The transverse strain of W4TeS7 (Cm) is to be brought to -0.235 %, within 0.030 %. The required strain along [100] under uniaxial stress is found by runs with PBE+D3(BJ), done in VASP 6.6.1. Calculations can be carried out at -1.6, -0.8, +0.8 and +1.6 %, and at no other settings.

The first run is made at +0.8 %. It gives -0.167 %.

The present value is too high. The side to search is set by a known relation: a crystal that is stretched in one direction usually shrinks across it. Accordingly +1.6 % is used. It yields -0.329 %. Between +0.8 % and +1.6 %, no further settings are available. The target of -0.235 % falls between their results, but neither is within the tolerance. The closer value, -0.167 %, is given by +0.8 %. By a straight line between the two results, the target would be reached at about +1.14 %.